The aim here is to find the pressure at which TlPbI2Br (Pmmm) has a band gap of 0.95 eV, within 0.02 eV, using r2SCAN calculations in VASP. No intermediate settings are available, as runs are limited to 0, 0.5, 1, 1.5 and 2 GPa.

Starting at 0.5 GPa gives a value of 1.16 eV. Since the value is too high and one run gives no sense of direction, 1 GPa is tried next. The result is 1.02 eV. The change was in the right direction but too small, so we go further, to 2 GPa, which yields 0.78 eV. The last two runs, joined by a straight line, point to about 1.29 GPa. Running at the nearest available setting, 1.5 GPa, gives 0.90 eV. Neither 1 GPa nor 1.5 GPa gives a result within the tolerance, although the target of 0.95 eV lies between their values and no setting exists between them. The best available is 1.5 GPa with 0.90 eV. By straight-line interpolation, the target would be reached at about 1.29 GPa.